## Dependence of the lattice parameter a of SiC (P3m1) on pressure

This experiment determines, with PET-MAD-S 1.6 in UPET, the pressure at which SiC (P3m1) has a lattice parameter a within 0.0030 Å of 3.0158 Å. The available settings are limited to 0, 5, 10 and 15 GPa, and each run uses one of these.

The first run is made at 10 GPa and gives 3.0354 Å.

The current result is too high. It is known that pressure usually shortens the lattice parameters, so the search moves to 15 GPa, where the value is 3.0155 Å. The value is within the tolerance, which ends the search after two runs.